Using GPAW with HSE06@PBE, we search for the biaxial strain in the (001) plane that brings the band gap of Ba2YNbO6 (Fm-3m) to 4.717 eV within 0.008 eV. All structures had been relaxed with r2SCAN prior to these calculations. No setting other than 0, +0.8, +1.6 and +2.4 % can be sampled.

At 0 %, the initial calculation yields 4.880 eV. The first run used a setting at one end of the available range and gave a value above the target, so only settings on one side remain. The next run, at +0.8 %, gives 4.821 eV. From a straight line through the last two runs, the target lies near +2.21 %. Running at the nearest setting, +2.4 %, yields 4.714 eV. This lies within the tolerance, and the search ends after three runs.

The table below summarizes every run in chronological order.

```
strain (%)  band gap (eV)
0                   4.880
0.8                 4.821
2.4                 4.714
```